Our goal: tune the biaxial strain in the (0001) plane until the minimum direct gap of Al3Ga2Sb4P (R3m) comes to 0.341 eV, to within 0.009 eV. Each run is an r2SCAN calculation done in VASP. The list of possible settings is short: -1, 0, +1 and +2 %. Nothing outside that list can be run.

The first run is at 0 %, and it gives 0.371 eV. The result is too high, and we need a second point to know which way to move. At −1 % we get 0.419 eV. A straight line through the last two runs reaches the target at about +0.6 %. The nearest setting we can use is +1 %, and it gives 0.324 eV. There is no setting left to try. Between 0 % and +1 %, which are neighbours, the result passes 0.341 eV, but both runs fall outside the tolerance. We report +1 % as the closest, with 0.324 eV, and note that a straight line between the two results gives about +0.6 %.